**Matching a desired mean nearest-neighbour distance within crystals of space group C2**

Which of 9 crystals of space group C2 has a mean nearest-neighbour distance of 2.7577 Å, within 0.0300 Å? To answer this, the mean nearest-neighbour distance is calculated candidate by candidate at the PBE+D3(BJ) level using VASP 6.6.1.

The mean atomic mass, already known for every candidate, is listed below.

```
candidate	mean atomic mass (u)
SeS11	36
Te2Se	111
TeSeO6	38
TeSe5	87
SeS2	48
SiPbI6	125
NaSbP2Se6	68
NbI2O	91
CdCu2SnO4	53
```

Previous results for crystals of space group C2 reveal a positive correlation: those with a higher mean atomic mass mostly exhibit a larger mean nearest-neighbour distance. This informs the order of evaluation.

The search starts with NaSbP2Se6, yielding 2.3460 Å. As this falls short of the target, a crystal with a higher mean atomic mass is chosen next: Te2Se, with 111 u, which gives 2.7177 Å. From a linear estimate through the last two points, the target should lie at a mean atomic mass of approximately 116 u. We therefore calculate SiPbI6 (125 u), the nearest remaining candidate, obtaining 2.7538 Å. Agreement with 2.7577 Å is achieved within the tolerance, identifying this crystal as the one sought.